### BaCaMn2O6 (P4/mmm): finding the biaxial strain in the (001) plane that gives a wanted volume per atom

We looked for the biaxial strain in the (001) plane at which the volume per atom of BaCaMn2O6 (P4/mmm) comes to 11.955 Å³, allowing a tolerance of 0.020 Å³. Each run used PET-OMat-S in UPET 0.3.1. Calculations are available only at the following settings: 0, +0.5, +1 and +1.5 %.

The search begins at 0 %, which gives 11.923 Å³. The value so far is too low. Since stretching a crystal usually gives it more volume, the next setting to try is +1 %, which gives 12.089 Å³. Because the target lies between what 0 % and +1 % gave, we chose +0.5 %, which sits between the two, and got 12.005 Å³. The search ends without a match. Settings 0 % and +0.5 % sit next to each other and bracket the target of 11.955 Å³, yet both miss it by more than the tolerance. Of the two, 0 % comes closest at 11.923 Å³, and linear interpolation puts the target at roughly +0.20 %.